Finding the biaxial strain in the (0001) plane at which Ge (P6_3/mmc) reaches a target strain normal to the plane

Target: a strain normal to the plane of 0.38 % ± 0.07 % for Ge (P6_3/mmc). Runs with PW91 in VASP 6.6.1 vary the biaxial strain in the (0001) plane until the target is met. Runs are possible only at -2, -1, +1 and +2 %.

A run at −2 % opens the search with 0.77 %.

Because a crystal that is stretched in a plane usually gets thinner across it, a value that is too high calls for a step toward +1 %. That run yields −0.38 %.

The linear estimate from the last two runs is about −1.0 %. We run at −1 %, the closest available setting, and get 0.40 %.

With this result inside the tolerance, the search ends. It takes three runs in all.